Among 11 crystals that contain magnesium, a formation energy of -1.8574 eV/atom, within 0.0200 eV/atom, is sought. Each candidate is calculated in turn with PBEsol in VASP.

For each candidate, the mean nearest-neighbour distance from earlier calculations is:

| candidate | structure | mean nearest-neighbour distance (Å) |
|---|---|---|
| BaMgGa3 | I-4m2 | 2.81 |
| TmMg3 | Cu3Au type | 3.30 |
| Mg2CdTe2Se | P3m1 | 2.69 |
| Li4Mg2SiSn | Cmm2 | 2.71 |
| Mg3Hg3SeS5 | P31m | 2.49 |
| MgZn2CdSe4 | Amm2 | 2.48 |
| Mg2Zn2CdO5 | Imm2 | 2.00 |
| MgCd2Te3 | I-4m2 | 2.80 |
| Mg2PtSi | P6_3/mmc | 2.64 |
| Mg3Au | P-6m2 | 2.86 |
| MgCd3Se2S2 | Cm | 2.52 |

Within crystals that contain magnesium, earlier results show mean nearest-neighbour distance and formation energy mostly rising together, a larger mean nearest-neighbour distance with a higher formation energy. This guides the search. Starting with Mg3Hg3SeS5 gives a formation energy of -0.7744 eV/atom. Too high. Next is a crystal with a smaller mean nearest-neighbour distance: Mg2Zn2CdO5, at 2.00 Å. It gives -1.8592 eV/atom. With -1.8592 eV/atom, Mg2Zn2CdO5 meets the target.